The task is to find the share of Se replaced by S at which the density of CdSe (wurtzite) reaches 5.3 g/cm³, within 0.1 g/cm³. We answer this with PBEsol calculations in ABINIT. The workflow can run calculations only at 0, 25, 50, 75 and 100 %.

A first run at 25 % yields 5.5 g/cm³. This is above the target, and one run does not show which way to go, so a second run is made at 0 %. It gives 5.6 g/cm³. A straight line through the last two runs reaches the target at about 75 %. The nearest setting available is 75 %, which gives 5.1 g/cm³. From a straight line through the last two points, the target should lie near 45 %. The nearest setting we can use is 50 %, and it gives 5.3 g/cm³. Since this is close enough to 5.3 g/cm³, within the tolerance, no further runs are needed. The search took four runs in total.

The following table gives each run from the steps above, in the order in which they were made.

| share replaced (%) | density (g/cm³) |
|---|---|
| 25 | 5.5 |
| 0 | 5.6 |
| 75 | 5.1 |
| 50 | 5.3 |